Finding the share of Te replaced by Se that gives CaY2Te4 (P2/m) a target lattice parameter c

This workflow looks for the share of Te replaced by Se that brings the lattice parameter c of CaY2Te4 (P2/m) to 7.67 Å, with a tolerance of 0.03 Å. The calculations use PET-OMat-S in UPET 0.3.1. Runs are available only at the following settings: 0, 25, 50, 75 and 100 %.

Starting at 75 %, the calculation returns 7.31 Å. The result lies below the target. With only one run, the direction is not yet known, so the next run is placed at 100 %. It gives 7.23 Å.

Since the value moved further from the target, the direction is reversed and the next run is at 25 %. The result is 7.68 Å. That is close enough to the target of 7.67 Å, and the search stops after three runs. An interpolation between the runs puts the point of exactly 7.67 Å at about 26.4 %.